## Which of the tungsten-doped crystals has the wanted substitution energy

Goal: find, among 10 tungsten-doped crystals, a crystal whose substitution energy is -0.80 eV within 0.10 eV. Calculations use SevenNet-0 in SevenNet, one candidate at a time. Known changes in volume per atom of the candidates, taken from earlier calculations:

| candidate | crystal structure | defect | change in volume (%) |
|---|---|---|---|
| Co3Mo | P6_3/mmc | W-doped, cell of 24 atoms | -0.001 |
| InCuSe2 | I-42d | W-doped, cell of 40 atoms | -1.102 |
| TaNbN2 | P-6m2 | W-doped, cell of 32 atoms | -0.122 |
| GaSb | zinc blende | W-doped, cell of 32 atoms | -0.154 |
| TiTa2MoC2 | P3m1 | W-doped, cell of 24 atoms | -0.577 |
| V2CN | P4/mmm | W-doped, cell of 32 atoms | 2.158 |
| Nb3CN2 | P-6m2 | W-doped, cell of 24 atoms | -0.675 |
| V | bcc | W-doped, cell of 32 atoms | 0.489 |
| V3Co | Pm-3n | W-doped, cell of 32 atoms | 1.048 |
| HfTi4N5 | R-3m | W-doped, cell of 40 atoms | -0.744 |

For tungsten-doped crystals, past results show a larger change in volume per atom usually together with a lower substitution energy. Candidates are picked accordingly.

1. W-doped Nb3CN2 is calculated first and gives 1.22 eV.
2. With the value too high, W-doped V comes next for its larger change in volume per atom of 0.489 %, and it gives -0.85 eV.

This is the crystal we were looking for, so the search stops here.